Setting the volume per atom of MnCoTe2 (Pmma) by way of the biaxial strain in the (001) plane

The target for MnCoTe2 (Pmma) is a volume per atom of 17.46 Å³, within 0.02 Å³. The setting to find is the biaxial strain in the (001) plane, and SevenNet-l3i5 calculations in SevenNet are used for it. The choice is limited to -3, -2, -1 and 0 %. Settings in between can't be run.

At -3 %, the result is 17.14 Å³. The value so far is too low. Since stretching a crystal usually gives it more volume, the next setting to try is -2 %. It gives 17.24 Å³. Going by a straight line through the last two results, the target should be near +0.2 %. At 0 %, the nearest setting, we get 17.46 Å³. That matches 17.46 Å³ within the tolerance, so no more runs are needed.